### Which of the crystals that contain magnesium has the wanted effective hole mass

We want to find, among 13 crystals that contain magnesium, a crystal whose effective hole mass is 0.12 mₑ, allowing 0.03 mₑ. The effective hole mass is calculated for one candidate after another with LDA in FLEUR. Before these calculations, the structures had been relaxed with a different method, PBEsol.

From earlier calculations we already know the band gap of every candidate. They are collected here.

| candidate | band gap (eV) |
|---|---|
| MgZnCd2Te4 (P3m1) | 0.83 |
| MgZn2CdO4 (Amm2) | 0.68 |
| NaLaMg4P4 (P2/m) | 0.92 |
| Mg3SbH3 (Pm-3m) | 1.24 |
| Na4MgCdCl8 (P2/m) | 3.78 |
| Li2Mg2PN (R3m) | 0.60 |
| Na2MgZnAs2 (P-4m2) | 0.41 |
| MgHgS2 (P3m1) | 0.63 |
| MgZn2CdSe2S2 (P3m1) | 1.20 |
| MgS (rock salt) | 2.59 |
| MgTe (zinc blende) | 2.24 |
| MgZn2CdS4 (P3m1) | 1.48 |
| MgO (wurtzite) | 3.38 |

For crystals that contain magnesium, earlier results suggest that where the band gap is larger, the effective hole mass is mostly larger as well. That points us toward the next candidate.

1. The search begins with Mg3SbH3, whose effective hole mass turns out to be 0.57 mₑ.
2. We are above the target, so we move to a smaller band gap and take Li2Mg2PN (0.60 eV). The result is 0.36 mₑ.
3. The result exceeds the target. Next comes Na2MgZnAs2, with a smaller band gap of 0.41 eV, and it gives 0.13 mₑ.

With this crystal the target of 0.12 mₑ is met, and the search ends after three runs.